### Finding the pressure at which BiFeO3 (R3c) reaches a target lattice parameter c

At which pressure does the lattice parameter c of BiFeO3 (R3c) come to 13.3342 Å, within 0.0600 Å? This was determined from PBE calculations in GPAW. Within this study, runs can be made at 0, 5, 10, 15 and 20 GPa and at no other setting.

At 0 GPa, the initial calculation yields 14.0311 Å.

At this stage the result was too high. It is known that pressure usually shortens the lattice parameters, so 10 GPa was chosen next, giving 13.3557 Å.

The result agrees with the target of 13.3342 Å within the tolerance, so the search stopped here.